Among 12 crystals of space group Pm-3m, I look for one with a volume per atom of 20.1 Å³, allowing 0.5 Å³ either way. Each candidate is calculated separately with PBE+D3(BJ) in GPAW.

For every candidate I already know the mean atomic mass, as the following table shows.

```
candidate  mean atomic mass (u)
As                        74.92
Sb                       121.76
Bi                       208.98
Sn                       118.71
Se                        78.97
Ba3PbO                   127.04
Na4Cl3F                   27.16
Te                       127.60
Sr3PbO                    97.21
Ca3PbO                    68.69
Na4ClF3                   23.05
Ge                        72.63
```

Earlier results on crystals of space group Pm-3m link a higher mean atomic mass to a larger volume per atom in most cases, and I rely on that when picking candidates.

I begin the search with Sr3PbO and obtain a volume per atom of 27.2 Å³.

Too high, so the next candidate should have a lower mean atomic mass. I pick Na4Cl3F, with 27.16 u, which gives 19.8 Å³.

This is the crystal I was looking for, so the search ends here.